The biaxial strain in the (010) plane is sought at which the volume per atom of YNbO4 (P2/c) comes to 12.39 Å³, within 0.02 Å³. The volume per atom is calculated with PET-OMat-S+D3(BJ) in UPET. The admissible settings are -1.5, -0.75, 0, +0.75 and +1.5 %, and no others.

First result, at 0 %, is 12.35 Å³. The value is too low. Given that stretching a crystal usually gives it more volume, the appropriate next setting is +1.5 %. The run with +1.5 % gives 12.55 Å³. Between 0 % and +1.5 % the result crosses the target. Run at +0.75 %: 12.45 Å³. The target 12.39 Å³ falls between the results for 0 % and +0.75 %, which are adjacent settings. Both miss the tolerance. Closest: 0 %, at 12.35 Å³. A straight line between the two results crosses the target near +0.30 %.

All runs described above are listed below in the order in which they were made.

```
strain (%)  volume per atom (Å³)
0                          12.35
1.5                        12.55
0.75                       12.45
```